**Finding a crystal with a set transverse speed of sound among crystals of space group Pm**

Candidates: 10 crystals of space group Pm. Target transverse speed of sound: 2.9 km/s, within 0.1 km/s. Method: PET-OMat-S in UPET, one candidate at a time. For every candidate, the mean atomic mass is already known:

```
candidate     mean atomic mass (u)
Si2Ge3SnN8                   36.06
ScAlIn2N4                    44.70
Mg2Zn2Te2SeS                 68.20
Ga3In3SbAs4P                 83.84
SiGeSn3                      91.37
Co3Mo3Si2Sn2                 75.82
La2ScAlO6                    44.58
AlGa5Sb3As2P                 76.81
CoNi2PtB4                    51.83
CoPt2RuSi4                   82.81
```

Earlier results cover crystals of space group Pm. In these, the transverse speed of sound is mostly lower where the mean atomic mass is higher. The search uses this as a guide.

Candidate one is Si2Ge3SnN8. Result: 3.9 km/s. The result exceeds the target. So the search moves to a higher mean atomic mass, picking Co3Mo3Si2Sn2 (75.82 u). The result is 2.6 km/s. A straight line through the last two results points to a mean atomic mass of roughly 66.64 u. Among those left, Mg2Zn2Te2SeS is nearest with 68.20 u. Its result is 2.1 km/s. The rule of thumb fails for Mg2Zn2Te2SeS. The result moved away from the target. The mean atomic mass is only a partial guide. Since the value was below the target, we chose a crystal with a lower mean atomic mass. The choice was La2ScAlO6, at 44.58 u, which gave 2.9 km/s. The result matches 2.9 km/s. This crystal is the answer.